**Choice of a crystal among films that contain arsenic by ionisation energy**

Which of 11 films that contain arsenic has an ionisation energy of 5.025 eV, within 0.020 eV? The ionisation energy is calculated with PBEsol in VASP, one candidate at a time. The band gap of each candidate is known from earlier calculations and is listed below.

| candidate | crystal structure | film | band gap (eV) |
|---|---|---|---|
| GaIn4As2P3(11-20) | R3m | 6.2 Å | 0.5 |
| AlGa4As4P(010) | Cm | 4.0 Å | 1.6 |
| Mg5Si5Bi2As8(11-20) | – | 10 Å, Bi at the surface | 0.2 |
| Ga4InSb2As3(010) | Cm | 4.2 Å | 1.2 |
| Al3AsPN(11-20) | P3m1 | 5.5 Å | 0.6 |
| AlGa4Sb2As3(11-20) | R3m | 8.3 Å | 0.7 |
| GaInAsP(11-20) | R3m | 8.1 Å | 1.2 |
| Ga3In2As5(11-20) | R3m | 4.1 Å | 1.5 |
| InBAs2(11-20) | R3m | 3.8 Å | 1.1 |
| Ga3In2As4P(11-20) | R3m | 8.2 Å | 1.0 |
| GaAlAs2(010) | Cm | 10.0 Å | 1.3 |

The search is guided by a trend seen in earlier results for films that contain arsenic: where the band gap is larger, the ionisation energy is mostly higher as well.

1. The search starts with Ga3In2As5(11-20), which gives 5.208 eV.
2. To lower the result, a crystal with a smaller band gap is taken: GaInAsP(11-20) (1.2 eV). Its result is 5.124 eV.
3. A linear estimate from the last two results points to a band gap of about 0.8 eV. The closest remaining candidate is AlGa4Sb2As3(11-20), at 0.7 eV, which gives 4.846 eV.
4. The last two results, joined by a straight line, call for a band gap near 1.0 eV. Among those left, Ga3In2As4P(11-20) (1.0 eV) is closest. It gives 5.029 eV.

Its result meets the target of 5.025 eV within the tolerance, and the search among the crystals ends.